We want the lattice parameter a of AlAs (zinc blende) at 5.70 Å, within 0.01 Å, and need the pressure that gets us there. Method: PBE, program: VASP. The available settings are limited to 0, 1, 2 and 4 GPa, and the answer must be sought among these.

First run at 0 GPa: 5.73 Å.

With the value too high and knowing that pressure usually shortens the lattice parameters, we step over to 2 GPa. That run gives 5.68 Å.

Going by a linear estimate, about 1.2 GPa. The nearest setting is 1 GPa, giving 5.70 Å.

That is within the tolerance, so the search stops here after three runs.